I now ask what share of O replaced by Cl brings the density of states near the Fermi level of ReWO6 (P4/mmm) to 0.217 states/eV per atom, allowing a tolerance of 0.008 states/eV per atom. To find out, I carried out a series of PBEsol calculations in VASP. Calculations are available only at the following settings: 0, 4.17, 8.33 and 16.67 %.

I started the search at 16.67 %, where the value comes out as 0.407 states/eV per atom.

I began at one end of the range of settings, and the result there was too high. All remaining candidates lie on the opposite side, so the second run uses 4.17 %. It gives 0.216 states/eV per atom.

The result falls within the tolerance, and two runs were enough to reach it.

By interpolation, the setting that gives exactly 0.217 states/eV per atom lies near 4.24 %.